# Screening crystals that contain gallium by Young's modulus

Which of 14 crystals that contain gallium has a Young's modulus of 257 GPa, to within 9 GPa? The Young's modulus is calculated for one candidate at a time, with PET-OMAD-S in UPET.

The table below lists the formation energy of every candidate, taken from earlier calculations.

| candidate | formation energy (eV/atom) |
|---|---|
| AlGa2In2As5 (R3m) | -0.2631 |
| TiGa3N4 (Pm-3m) | -0.5105 |
| Ga3InP4 (P-43m) | -0.3342 |
| AlGa2Sb3 (P3m1) | -0.1183 |
| Al2Ga2InAs5 (I-4m2) | -0.3241 |
| Sc5GaAs6 (P4/mmm) | -1.1470 |
| Sc2Ta2AlGa3Si4 (C2) | -0.3606 |
| GaAlAs2 (I-42d) | -0.3665 |
| Sc2GaN3 (P-3m1) | -1.4402 |
| Y6AlGaN8 (C2/m) | -1.5036 |
| Sc3GaInN5 (R3m) | -1.2278 |
| Al3Ga3In2As6N2 (C2) | -0.3018 |
| YSc2GaN4 (I4/mmm) | -1.4504 |
| GaIn2As3 (P3m1) | -0.2113 |

In earlier results for crystals that contain gallium, crystals with a higher formation energy have usually had a lower Young's modulus. The search makes use of this trend.

1. Our first candidate, Ga3InP4, gives 99 GPa.
2. To bring the value up, we pick a crystal with a lower formation energy: Sc3GaInN5, at -1.2278 eV/atom. This gives 252 GPa.

That matches the target of 257 GPa within the tolerance, and the search is complete after two runs.